Which of 13 crystals that contain titanium has a basal-plane phonon-limited resistivity at 300 K of 20.2 μΩ cm, within 2.0 μΩ cm? The basal-plane phonon-limited resistivity at 300 K is calculated for one candidate at a time with r2SCAN in the unnamed plane-wave code.

Earlier calculations give the following Drude plasma energies for the candidates.

| candidate | structure | Drude plasma energy (eV) |
|---|---|---|
| TiMoGe2 | P4mm | 5.17 |
| ZrTiSi | P4/nmm | 3.71 |
| TiAlW2 | P4/mmm | 4.93 |
| Ti2GaN | R3m | 3.76 |
| HfTi2C3 | P-3m1 | 3.78 |
| ScTi5 | P-62m | 3.04 |
| TiAlC2 | R-3m | 5.75 |
| TiNbC2 | P4/mmm | 6.05 |
| TiGa | P4/mmm | 5.04 |
| TiTaN2 | P-6m2 | 4.34 |
| TiWC2 | P-6m2 | 3.57 |
| Ti3C2N | P-3m1 | 5.09 |
| TiW2 | I4/mmm | 6.11 |

Among crystals that contain titanium, a higher Drude plasma energy has mostly gone with a lower basal-plane phonon-limited resistivity at 300 K in earlier results. The choice of candidates follows this rule.

Calculation begins with ScTi5, whose basal-plane phonon-limited resistivity at 300 K is 55.4 μΩ cm.

The value is too high. TiAlW2 is calculated next, because its Drude plasma energy of 4.93 eV is higher. The result is 33.3 μΩ cm.

A straight line through the last two results puts the target at a Drude plasma energy of about 6.05 eV. Of those left, TiNbC2 comes nearest (6.05 eV) and gives 19.2 μΩ cm.

This crystal meets the criterion, and the search concludes after three runs.